At which pressure does the lattice parameter c of Ba3Mg2Bi3 (P-4m2) come to 11.32 Å, within 0.08 Å? Calculations with PBE in VASP are used to answer this. Runs are possible at 0, 1.5, 3, 4.5 and 6 GPa only, so the answer has to be one of these settings.

With the setting at 0 GPa, the first result is 13.04 Å.

The value so far is too high. Since pressure usually shortens the lattice parameters, the next setting is 3 GPa, which gives 12.04 Å.

According to a straight line through the two latest runs, the target should be met near 5.2 GPa. The nearest setting, 4.5 GPa, gives 11.52 Å.

Moving in the right direction but falling short, the search continues at 6 GPa, which gives 11.11 Å.

Since the target of 11.32 Å falls between the results for 4.5 GPa and 6 GPa, and no setting lies between these two, no run can meet the tolerance. Setting 4.5 GPa gives the closest value, 11.52 Å. Interpolating linearly, the target would be reached at about 5.2 GPa.